Finding the strain along [001] under uniaxial stress that gives YTaGe2O8 (I-4m2) a specified density

For YTaGe2O8 (I-4m2), the strain along [001] under uniaxial stress is sought at which the density equals 6.27 g/cm³ within a tolerance of 0.01 g/cm³. The calculations are done with PBEsol in GPAW 26.7.0. The settings for which runs can be made are limited to 0, +1.5, +3 and +4.5 %. Values between or beyond these cannot be calculated.

The search begins at 0 %, where the result is 6.30 g/cm³. The result so far is too high, and since stretching a crystal usually lowers its density, the setting +3 % is the appropriate next step. It gives 6.23 g/cm³. A linear estimate from the last two results places the target at about +1.3 %. The closest setting available, +1.5 %, gives 6.27 g/cm³. This result is acceptable within the tolerance, which ends the search.